Adjusting the lattice parameter c of ZrHfZn2 (P4mm) by varying the share of Hf replaced by Nb

The aim of this experiment is to find the share of Hf replaced by Nb at which ZrHfZn2 (P4mm) has a lattice parameter c of 7.5081 Å, with a tolerance of 0.0300 Å. The runs use SevenNet-0 in SevenNet 0.13.0. Calculations are available only at the following settings: 0, 33.3, 66.7 and 100 %.

Run 1 is made at 66.7 %. It gives 7.7236 Å. This is too high. One run does not show which way to move, so a second run is made at 0 %. It gives 7.5041 Å. That is within the tolerance, and no further run is needed.